The question is which of 11 crystals that contain ruthenium has a mean nearest-neighbour distance of 2.568 Å, within 0.030 Å. The mean nearest-neighbour distance is calculated with SevenNet-l3i5 in SevenNet, one candidate at a time.

Each candidate's mean atomic mass, which is known in advance, appears in the following table.

<table>
<tr><th>candidate</th><th>structure</th><th>mean atomic mass (u)</th></tr>
<tr><td>RuBiO3</td><td>R3c</td><td>72</td></tr>
<tr><td>BaRu2PbO6</td><td>I-42m</td><td>64</td></tr>
<tr><td>MgZrInRu</td><td>F-43m</td><td>83</td></tr>
<tr><td>Co3Ru3WMo</td><td>Pm</td><td>95</td></tr>
<tr><td>Ba2Sr2RuMoO8</td><td>Amm2</td><td>55</td></tr>
<tr><td>InRuSn4</td><td>I4/mcm</td><td>115</td></tr>
<tr><td>IrRu5</td><td>R32</td><td>116</td></tr>
<tr><td>RuMoN2</td><td>P3m1</td><td>56</td></tr>
<tr><td>CaLaRu2O6</td><td>Fm-3m</td><td>48</td></tr>
<tr><td>Co2Ru</td><td>CdI2 type</td><td>73</td></tr>
<tr><td>AgIrRu2</td><td>C2/m</td><td>126</td></tr>
</table>

Earlier results for crystals that contain ruthenium show that those with a higher mean atomic mass mostly have a larger mean nearest-neighbour distance, and this trend guided the choice. A calculation for RuMoN2, the first candidate, yields 2.099 Å. The value being too low, the search turns to Co3Ru3WMo, which has a higher mean atomic mass (95 u). Its calculated value is 2.568 Å. Its result meets the target of 2.568 Å within the tolerance, which identifies it as the crystal sought.